We look for the pressure that brings the mean nearest-neighbour distance of TaVN2 (P-6m2) to 2.088 Å, with a tolerance of 0.001 Å, using PBEsol calculations in Quantum ESPRESSO. The runs are restricted to 0, 3, 6 and 12 GPa, and no other settings can be used.

A first run at 0 GPa yields 2.112 Å. The value so far is too high. Since pressure usually brings the atoms closer together, the next setting should be 3 GPa, which gives 2.106 Å. A linear estimate from the last two runs puts the target at about 12.0 GPa. The nearest setting we can use is 12 GPa, giving 2.088 Å. That is within the tolerance, so the search finishes after three runs.

The runs discussed so far are summarised below, in the order in which they were performed.

```
pressure (GPa)	mean nearest-neighbour distance (Å)
0	2.112
3	2.106
12	2.088
```